Goal: find which of 14 crystals of space group R-3m has a band gap of 0.76 eV, within 0.06 eV. Candidates are calculated one at a time with revPBE in GPAW. Known mean atomic masses of the candidates:

| candidate | mean atomic mass (u) |
|---|---|
| NaCoO2 | 28.48 |
| Al2AsP | 39.96 |
| Ti8C5 | 34.08 |
| InAlN2 | 42.45 |
| ScAlN2 | 24.99 |
| AlNi | 42.84 |
| Cd2TeSe | 107.85 |
| TaCu | 122.25 |
| Pb2TeSe | 155.24 |
| Ta8C5 | 115.97 |
| Si3Ge3N8 | 29.59 |
| ScCuF4 | 30.75 |
| ScAuF4 | 52.99 |
| InCuO2 | 52.59 |

For crystals of space group R-3m, earlier results link a higher mean atomic mass mostly to a smaller band gap. The next candidate is chosen accordingly.

Starting with AlNi, we obtain a band gap of 0.00 eV. Below target. The next candidate, ScAlN2, has a lower mean atomic mass of 24.99 u and gives 0.88 eV. A straight line through the last two results meets the target at a mean atomic mass of about 27.42 u, so we calculate NaCoO2, the nearest remaining at 28.48 u, and get 0.91 eV. NaCoO2 goes against the expected trend and lands further from the target, so more than mean atomic mass matters here. The search continues. Since the value is too high, we pick Al2AsP, whose mean atomic mass is higher at 39.96 u. The result is 0.00 eV. A linear estimate from the last two results places the target near a mean atomic mass of 30.37 u. The closest remaining candidate is ScCuF4, at 30.75 u, which gives 0.75 eV. The target of 0.76 eV is met, and the search ends with this crystal.